Share of Sb replaced by Sc and the lattice parameter a of BiSb3Te4Se2 (single layer)

At which share of Sb replaced by Sc does the lattice parameter a of BiSb3Te4Se2 (single layer) reach 4.2540 Å, within 0.0080 Å? Calculations with PBE in VASP 6.6.1 answer this. We can compute results at 0, 33.3, 66.7 and 100 %, and at no other setting.

At 100 %, the first run yields 4.0875 Å. The search started from an extreme setting. That run gave a value that was too low. All remaining settings therefore lie on one side. The next choice was 33.3 %, which gave 4.1897 Å.

This moved toward the target, but not far enough. We go further, to 0 %. The result is 4.2548 Å. This matches the target within the tolerance, so the search ends after three runs.